This page records a search among 12 crystals that contain tin for a volume per atom of 12.743 Å³, within 0.600 Å³. Each candidate is calculated in turn with PBE in CP2K.

The table below gives the known mean atomic mass of every candidate.

| candidate | structure | mean atomic mass (u) |
|---|---|---|
| Rb2Sn2O3 | R-3m | 65.2 |
| Si2GeSn | P2_1/m | 61.9 |
| NbFeSn2O6 | P4/mmm | 48.2 |
| BaSr2Sn3O9 | P-3m1 | 54.2 |
| Si3Sn4C | P3m1 | 71.4 |
| BaSnO3 | cubic perovskite | 60.8 |
| LaTiAlSnO6 | F-43m | 42.8 |
| Ge2Sn3 | R-3m | 100.3 |
| Cd2SnTe2Se | Imm2 | 113.0 |
| Si3Sn | C2/m | 50.7 |
| Si2GeSn3 | Imm2 | 80.8 |
| Sn4PbSe5 | I4/mmm | 107.7 |

For crystals that contain tin, earlier results indicate that the volume per atom is mostly larger when the mean atomic mass is higher. This trend was applied when selecting candidates.

The search is started with Si2GeSn. Its volume per atom is found to be 24.987 Å³. Too high a value is found, so the search moves to a lower mean atomic mass. For LaTiAlSnO6, with 42.8 u, 11.709 Å³ is obtained. Following a straight line through the last two results, a mean atomic mass of about 44.3 u should fit. NbFeSn2O6, with 48.2 u, is the nearest remaining and gives 12.960 Å³. Since the result lies within the tolerance of the target, the search among the crystals is ended here, after three runs.